Screening crystals of three elements for a target c-axis lattice thermal conductivity at 300 K

Which of 10 crystals of three elements has a c-axis lattice thermal conductivity at 300 K of 11.3 W/(m K), within 0.6 W/(m K)? We calculate the c-axis lattice thermal conductivity at 300 K for one candidate at a time with PET-OMAD-S in UPET. For each candidate, earlier calculations supply the Debye temperature, shown in the table that follows.

```
candidate  structure  elastic Debye temperature (K)
Sc2AlN3        P-3m1                         890.70
MgCO3           R-3c                         769.33
ZnCdO2          P3m1                         288.03
BPS4             I-4                         436.31
RbLaSe2         R-3m                         195.87
Al3As2N        I-4m2                         443.64
CsScSe2         R-3m                         246.16
BaMg2As2       P-3m1                         306.85
NaInS2          R-3m                         323.72
BaWO4         I4_1/a                         255.14
```

Earlier results for crystals of three elements show that those with a higher Debye temperature mostly have a higher c-axis lattice thermal conductivity at 300 K. This guides the choice of the next candidate.

A calculation on ZnCdO2 opens the search and returns 2.3 W/(m K).

This is too low, so the next candidate has a higher Debye temperature: Al3As2N, at 443.64 K. It gives 11.2 W/(m K).

With this result, the crystal matches the target, and the search finishes.